## Crystals of space group R3c: selection by net spin moment per atom

Which of 8 crystals of space group R3c has a net spin moment per atom of 0.39 μB, within 0.02 μB? Candidates are calculated one by one with PBE in VASP.

For each candidate, density of states near the Fermi level is already known from earlier calculations:

```
candidate,DOS within 0.2 eV of the Fermi level (states/eV per atom)
TiCrS3,0.4
MnRuO3,0.4
NiBiO3,0.4
TiCrSe3,0.6
VInO3,0.6
MnGeSe3,0.7
YFeO3,0.7
MnGeS3,0.6
```

Among crystals of space group R3c, earlier results link a higher density of states near the Fermi level to a smaller net spin moment per atom in most cases. The search uses this to pick the next candidate.

Run 1, MnGeSe3: 0.00 μB.

The result is below target, so TiCrS3, with a lower density of states near the Fermi level of 0.4 states/eV per atom, is next. It gives 0.40 μB.

Match found after two runs: this is the crystal that was sought.